# Finding the pressure that gives ScB2 (P6/mmm) a wanted basal-plane product of resistivity and mean free path

We want the basal-plane product of resistivity and mean free path of ScB2 (P6/mmm) to come to 8.94 ×10⁻¹⁶ Ω m², within 0.01 ×10⁻¹⁶ Ω m², by changing the pressure. Calculations with PBEsol in the unnamed code show when it does. Keep in mind that runs can be done at 0, 1.5, 3 and 6 GPa and nowhere in between.

At 0 GPa, the first result is 9.12 ×10⁻¹⁶ Ω m². The first result, taken at an end of the range, was too high. That leaves settings on one side only, so we go on with 3 GPa, which yields 9.03 ×10⁻¹⁶ Ω m². Draw a straight line through the last two results: it hits the target near 6.0 GPa. The nearest setting we can use is 6 GPa, and it gives 8.94 ×10⁻¹⁶ Ω m². The result is within the tolerance, so no more runs are needed. The search took three runs.